Biaxial strain in the (010) plane and the strain normal to the plane of Si7GeSn2 (Cm)

Question: at which biaxial strain in the (010) plane does the strain normal to the plane of Si7GeSn2 (Cm) reach -0.80 %, within 0.10 %? Answered by calculations with PBE in VASP. Restriction: the setting is limited to -2, -1, +1 and +2 %.

Starting at +1 %: -0.45 %. It is known that a crystal that is stretched in a plane usually gets thinner across it. With the value too high, the search moves to +2 %, which gives -0.85 %. The target is -0.80 %, and this result is within the tolerance. Total: two runs.